## Finding the biaxial strain in the (11-20) plane that gives NaRhO2 (R-3m) a chosen minimum direct gap

We seek the biaxial strain in the (11-20) plane at which NaRhO2 (R-3m) has a minimum direct gap of 1.208 eV, to within 0.007 eV, and we use PBE in SIESTA 5.4.2 to find it. The calculations cover only the settings 0, +1, +2 and +3 %.

The first run, at 0 %, gives 1.306 eV. With the first run at the outermost setting and its value too high, all remaining settings lie on a single side. The calculation therefore continues with +2 %, which yields 1.206 eV. The result is close enough to the target of 1.208 eV, so no further run is needed. An interpolation between the runs puts the exact value of 1.208 eV near +1.96 %.